For Hf7CN6 (R-3m), we look for the biaxial strain in the (0001) plane at which the in-plane stress equals 7.87 GPa within 0.90 GPa. Each run uses PET-OMat-S in UPET 0.3.1. Our calculations admit no settings other than -2, -1, +1 and +2 %.

We begin at −1 % and obtain −4.49 GPa. So far the value is too low. Given that more stretching needs more tensile stress, the search turns to +2 %, where the calculation yields 8.39 GPa.

The result is close enough to the target of 7.87 GPa, so no further run is needed. Interpolating between the runs, we expect exactly 7.87 GPa at about +1.88 %.